The search covers 8 crystals of three elements and looks for an entropy at 298 K of 24.7 J/(K·mol of atoms), allowing 0.7 J/(K·mol of atoms). Candidates are calculated singly with PBEsol, using Quantum ESPRESSO.

As a starting point, the workflow draws on earlier calculations of the volume per atom, listed here for every candidate.

| candidate | structure | volume per atom (Å³) |
|---|---|---|
| SrCd2As2 | P-3m1 | 25.1 |
| RbLiSe | P4/nmm | 25.7 |
| SrCd2Si2 | I4/mmm | 21.9 |
| CdCN2 | R-3m | 13.1 |
| Ga4As3P | P-43m | 22.0 |
| Sr2SeS | P4/mmm | 28.2 |
| Sn3PbTe4 | Pm-3m | 31.5 |
| Na2BrCl | P4/mmm | 24.2 |

Earlier results for crystals of three elements indicate that a larger volume per atom mostly goes with a higher entropy at 298 K, and the workflow uses this to choose among the candidates. The first candidate is Sn3PbTe4, whose entropy at 298 K comes out as 51.3 J/(K·mol of atoms). Since the result lies above the target, a crystal with a smaller volume per atom is taken next: CdCN2, at 13.1 Å³, which gives 21.4 J/(K·mol of atoms). Since the result lies below the target, a crystal with a larger volume per atom is taken next: SrCd2Si2, at 21.9 Å³, which gives 38.4 J/(K·mol of atoms). The search finishes without success after three runs. The computed values, read together with the selection rule, narrow the expected volume per atom to the range from 13.1 Å³ to 21.9 Å³, and no candidate that has not yet been run lies within it. The closest of the completed calculations was for CdCN2, which gave 21.4 J/(K·mol of atoms).